Using PBE in VASP, we calculate the lattice parameter c of Sc8AlInN10 (R-3m) at several values of the pressure until it reaches 77.097 Å, within 0.070 Å. Calculations are available only at 0, 3, 6, 9 and 12 GPa, so the answer has to be chosen from among these settings.

Starting at 12 GPa, the result is 76.093 Å. The result up to now is too low. It is known that pressure usually shortens the lattice parameters, so the setting should be changed in that sense, and we therefore try 6 GPa, obtaining 76.762 Å.

A straight line through the last two runs reaches the target at about 3.0 GPa. The nearest available setting is 3 GPa, which gives 77.126 Å. That is close enough to the target, and the search is complete after three runs.